## Finding the biaxial strain in the (100) plane that gives BC2N (Pmm2) a target maximum zone-centre phonon frequency without LO shift

For BC2N (Pmm2), we seek the biaxial strain in the (100) plane at which the maximum zone-centre phonon frequency without LO shift equals 1183.56 cm⁻¹ within 3.00 cm⁻¹, using SevenNet-0+D3(BJ) calculations in SevenNet. For reference, the available settings are -2.25, -1.5, -0.75 and 0 %, and no others.

The search starts at 0 %, with a result of 1116.77 cm⁻¹. Since the first run already used the outermost setting and fell short, only one side of the range is left to try. With -1.5 %, the value comes out at 1158.16 cm⁻¹.

A straight line through the last two runs reaches the target at about -2.42 %. The nearest available setting is -2.25 %, which gives 1182.51 cm⁻¹. With this, the target of 1183.56 cm⁻¹ is reached within the tolerance, and no further runs are needed.